# Selecting among crystals of three elements by longitudinal speed of sound

For 15 crystals of three elements, the longitudinal speed of sound is calculated with PET-OMat-S in UPET, candidate by candidate, until one reaches 6.462 km/s within 0.200 km/s. Earlier calculations provide the volume per atom for the candidates as follows.

| candidate | structure | volume per atom (Å³) |
|---|---|---|
| PdPtTe2 | P-3m1 | 22.186 |
| LaHS | P4/nmm | 17.988 |
| Zr3Hf2C5 | R-3m | 12.841 |
| VFeO3 | R32 | 10.634 |
| NbCo2Ag | Pm-3m | 14.238 |
| Ta2Co3Ru3 | Pmmm | 13.475 |
| Al2CoCu7 | Pm | 12.340 |
| Hf6Ga2Re | P-62m | 20.082 |
| In4AuSb5 | R3m | 35.040 |
| Ti2PN | P4/mmm | 12.728 |
| Al8Ge3C3 | C2/m | 16.270 |
| Al4Ni3Ru | P4/mmm | 12.432 |
| Al2SbAs | Pmc2_1 | 26.711 |
| TiGeO4 | F-43m | 23.143 |
| ZrHfN2 | C2/m | 11.939 |

In crystals of three elements, the longitudinal speed of sound is mostly lower when the volume per atom is larger, as earlier results show. The search uses this trend to pick candidates. The search starts with Ta2Co3Ru3, which gives 5.463 km/s. Since the value is below the target, a crystal with a smaller volume per atom is chosen next. This is VFeO3, at 10.634 Å³, and it gives 7.493 km/s. From the last two results, a linear estimate puts the target at about 12.077 Å³ in volume per atom. Among those left, ZrHfN2 is nearest at 11.939 Å³, and its result is 6.395 km/s. The value meets the target 6.462 km/s within the tolerance, so this crystal is the result of the search.